Density of TiNiSi (Pnma) as a function of strain along [010] under uniaxial stress

We asked at which strain along [010] under uniaxial stress the density of TiNiSi (Pnma) reaches 5.67 g/cm³, to within 0.01 g/cm³, and answered this with PBE calculations in VASP 6.6.1. Only the settings -3, -1.5, 0, +1.5 and +3 % are accessible in these calculations.

The search begins at 0 %, with a result of 5.64 g/cm³. At this point the value is too low. It is known that stretching a crystal usually lowers its density. Following this, we chose -1.5 %, which gives 5.67 g/cm³. The result falls within the tolerance, which completes the search after two runs.